For CdS (zinc blende), the task is to find the shear strain between [001] and [110] at which the band gap equals 1.274 eV to within 0.005 eV. The runs below are PBE+D3 calculations done in SIESTA. The runs can only be made at the following settings: 0, +1.5, +3 and +4.5 %.

At +3 %, the first run gives a value of 1.204 eV. This is too low, and a single run does not show which way to go. So a second run is made at +1.5 %. It gives 1.240 eV. A linear estimate from the last two runs puts the target near +0.1 %. The nearest setting we can use is 0 %. It gives 1.273 eV. This is within the tolerance, so the search ends after three runs.